Among 13 crystals of space group R3m, a crystal with a minimum direct gap of 2.1 eV, within 0.1 eV, was sought. Candidates were calculated one after another with PBEsol in SIESTA 5.4.2. Prior to these calculations, r2SCAN had been used to relax the crystal structures. The table below gives the mean atomic mass of every candidate, which was known beforehand.

```json
[
  {"candidate": "AlGa3TlP5", "mean atomic mass (u)": 59.5},
  {"candidate": "Mg4PbTe4Se", "mean atomic mass (u)": 89.4},
  {"candidate": "YSc3InN5", "mean atomic mass (u)": 40.9},
  {"candidate": "KLiNb2O6", "mean atomic mass (u)": 32.8},
  {"candidate": "Cs4CdAsP", "mean atomic mass (u)": 107.1},
  {"candidate": "Ga3B2As5", "mean atomic mass (u)": 60.5},
  {"candidate": "B7Sb2As2P3", "mean atomic mass (u)": 40.1},
  {"candidate": "B2AsP", "mean atomic mass (u)": 31.9},
  {"candidate": "GaInP2", "mean atomic mass (u)": 61.6},
  {"candidate": "LuScO3", "mean atomic mass (u)": 53.6},
  {"candidate": "GaN", "mean atomic mass (u)": 41.9},
  {"candidate": "Tl3AsSe3", "mean atomic mass (u)": 132.1},
  {"candidate": "Ga3AlAs4", "mean atomic mass (u)": 67.0}
]
```

For crystals of space group R3m, a higher mean atomic mass had mostly coincided with a smaller minimum direct gap in earlier results, so candidates were selected with this in mind.

First, GaInP2 was calculated, with a result of 0.7 eV. The result was too low. A candidate with a lower mean atomic mass was therefore chosen, B2AsP at 31.9 u, and it gave 2.7 eV. The last two results, joined by a straight line, pointed to a mean atomic mass of about 40.8 u. The nearest remaining candidate, YSc3InN5 with 40.9 u, gave 1.3 eV. Based on a linear estimate from the last two results, the target corresponded to a mean atomic mass of about 35.8 u. Next came KLiNb2O6, the nearest remaining candidate (32.8 u), which gave 2.1 eV. It was thus the crystal the search had aimed at, and no further candidates were examined.